Finding the share of C replaced by S that gives Nb2C (CdI2 type) a target lattice parameter a

We want the lattice parameter a of Nb2C (CdI2 type) to come to 3.13 Å, give or take 0.01 Å, and we look for the share of C replaced by S that does this. Each run is a PET-MAD-S 1.6 calculation in UPET. Only 0, 11.11, 16.67 and 25 % can be chosen as settings for a run.

At 16.67 %, the starting point, the result is 3.18 Å.

That is too high, and from a single run we cannot tell which way to go. A second run at 0 % gives 3.13 Å. With this, we are within the tolerance of the target, and no further runs are needed.